Locating the thickness of a film with (11-20) faces at which GaIn2P3 (P3m1) reaches a target ionisation energy

Search over thickness of a film with (11-20) faces for GaIn2P3 (P3m1). Goal: ionisation energy 5.229 eV ± 0.010 eV. Each run uses PBEsol in Quantum ESPRESSO. Runs are available only at 4.1, 6.1, 8.1 and 10.1 Å.

Run 1 at 4.1 Å yields 5.481 eV. Run one sat at the edge of the available settings and came out too high. With one side left to search, 6.1 Å is next. Result: 5.288 eV. Right direction, too short a step. The next run, at 8.1 Å, gives 5.287 eV. The value moved toward the target without reaching it, so the next run goes further, to 10.1 Å. It gives 5.232 eV. The run at 10.1 Å meets the target of 5.229 eV with 5.232 eV, after four runs.